# Finding the biaxial strain in the (001) plane that gives Rh (fcc) a chosen volume per atom

At which biaxial strain in the (001) plane does the volume per atom of Rh (fcc) reach 13.50 Å³, within 0.02 Å³? Calculations with PBEsol in the unnamed code answer this. Calculations are available only at -3, -2, -1 and 0 %.

The first run is made at -3 %. The result is 13.07 Å³. So far the value was too low. The search moved to -1 % because stretching a crystal usually gives it more volume. This run gave 13.36 Å³. The last two runs define a straight line. It meets the target at about 0.0 %. The next run is at 0 %, the nearest setting. The result is 13.51 Å³. This is within the tolerance, and the search ended.